Among 12 crystals of space group Cc, one with a density of 4.23 g/cm³ is sought. The tolerance is 0.09 g/cm³. Candidates are calculated one after another with PBEsol in VASP 6.6.1. The following table gives the mean atomic mass of each candidate, known beforehand.

| candidate | mean atomic mass (u) |
|---|---|
| AlInAsP | 61.9 |
| SrLa2P2Cl2 | 71.2 |
| Si5GeSb8 | 84.8 |
| Ca2MgSe3 | 56.9 |
| GaAgTeSe | 96.0 |
| SnO2 | 50.2 |
| ZrSi3Ge2N8 | 30.9 |
| MgAg2GeTeS3 | 67.1 |
| Ag2SnTe3 | 119.5 |
| ScSbSe3 | 80.7 |
| Zn4SnS6 | 52.1 |
| Cd3TeSeS | 96.0 |

For crystals of space group Cc, earlier results link mean atomic mass and density. A higher value of one mostly comes with a higher value of the other. The choice of candidates follows this. The first run is for ScSbSe3. It gives 5.09 g/cm³. The target is lower than this. A lower mean atomic mass is needed. Ca2MgSe3, with 56.9 u, yields 3.01 g/cm³. By a straight line through the last two points, the target lies near a mean atomic mass of 70.9 u. Of the candidates left, SrLa2P2Cl2 is closest, with 71.2 u. It yields 4.62 g/cm³. The last two results define a straight line. It reaches the target at a mean atomic mass of about 67.7 u. MgAg2GeTeS3 is nearest among those left, at 67.1 u, and it gives 4.75 g/cm³. The result for MgAg2GeTeS3 departs from the expected trend. The mean atomic mass does not account for everything. Further candidates follow. To bring the value down we choose a lower mean atomic mass: AlInAsP has 61.9 u and gives 4.29 g/cm³. The target of 4.23 g/cm³ is reached within the tolerance. This crystal is the answer, found after five runs.